Matching the mean nearest-neighbour distance to a target across crystals of space group P3m1

One of 9 crystals of space group P3m1 is wanted whose mean nearest-neighbour distance is 2.537 Å within 0.030 Å. The mean nearest-neighbour distance comes from LDA runs in CP2K, one crystal per run.

Already available for every candidate is its mean atomic mass:

| candidate | mean atomic mass (u) |
|---|---|
| Si4SnPbC4 | 48.6 |
| AlSb2AsTe5 | 109.3 |
| Si3SnO8 | 27.6 |
| ZnCdSe2 | 83.9 |
| GaIn5N6 | 60.7 |
| Ga3As2P | 65.0 |
| Al2GaSb2P | 66.4 |
| Al2InN3 | 35.1 |
| Mo4Se5S3 | 72.9 |

The mean atomic mass serves as a guide here, since earlier results for crystals of space group P3m1 show that a higher mean atomic mass mostly comes with a larger mean nearest-neighbour distance. We start with Ga3As2P and obtain 2.384 Å. The value falls short of the target, so the next candidate has a higher mean atomic mass. Mo4Se5S3, at 72.9 u, gives 2.450 Å. Linear estimate: mean atomic mass ≈ 83.3 u. Closest remaining candidate: ZnCdSe2, at 83.9 u. Result: 2.472 Å. The result is below the target. We move to a higher mean atomic mass and take AlSb2AsTe5 (109.3 u), which gives 2.934 Å. Outcome after four runs: no hit. The expected range for the mean atomic mass is 83.9 u to 109.3 u, and no candidate left untried lies in it. The value for ZnCdSe2 came closest, at 2.472 Å.